Finding the biaxial strain in the (100) plane that gives Si2GeSnC2 (Cm) a chosen volume per atom

This part searches for a value of the biaxial strain in the (100) plane that brings the volume per atom of Si2GeSnC2 (Cm) to 15.29 Å³. Results within 0.03 Å³ count as a match. The method is PBEsol, and the program is VASP. Runs are possible only at the following settings: -1.5, -0.75, 0, +0.75 and +1.5 %.

The first calculation is at 0 %. The result is 15.11 Å³. So far the result is too low. Since stretching a crystal usually gives it more volume, the next setting should be +0.75 %. The run with +0.75 % gives 15.29 Å³. This value is close enough to 15.29 Å³. No further runs are needed.